Finding the thickness of a film with (11-20) faces at which Cd2PI (P3m1) reaches a target band gap

Which thickness of a film with (11-20) faces gives Cd2PI (P3m1) a band gap of 2.108 eV? We accept results within 0.060 eV. The calculations use GPAW with HSE06@PBE. The structures used here come from an earlier relaxation with PBEsol. The available settings are 4.3, 6.5, 8.7 and 10.9 Å. Runs at any other setting are not possible.

We start at 10.9 Å. The result is 1.748 eV. The first run already sat at an end of the range and came out too low. So the search can only move in one direction. We try 6.5 Å next. It gives 2.284 eV. Since the target falls between the results at 6.5 Å and 10.9 Å, we go to 8.7 Å. There we obtain 2.107 eV. It is within the tolerance. So three runs were enough to reach the target.